A search among crystals that contain bismuth for a given mean nearest-neighbour distance

The question is which of the 12 crystals that contain bismuth reaches a mean nearest-neighbour distance of 2.6454 Å within 0.0300 Å. Each candidate gets its own calculation with HSE06 in the unnamed plane-wave code. The mean atomic mass of each candidate is already known:

```
candidate   structure  mean atomic mass (u)
ZnBiAsSe          R3m                 107.1
Bi7Sb             R3m                 198.1
AlGa3Bi3P        Pmm2                 111.8
CuBiO2           R-3m                  76.1
BiSb7             R3m                 132.7
BiO2             C2/c                  80.3
Ga3InBBi5         R3m                 138.0
Cd2Ag3BiO6       C2/m                  71.1
InAu2Bi         P-6m2                 179.4
Y3BiSe2O4        Amm2                  69.8
Gd4BiSbC4      P4/mmm                 100.8
Bi2SeO2        I4/mmm                 105.8
```

Earlier results for crystals that contain bismuth show that a higher mean atomic mass mostly goes with a larger mean nearest-neighbour distance. This guides the choice among the candidates. The search starts with BiO2. The result is 2.0951 Å. That is too low. The next candidate has a higher mean atomic mass. It is Ga3InBBi5, at 138.0 u, and it gives 2.6575 Å. This crystal meets the target of 2.6454 Å. The search stops here.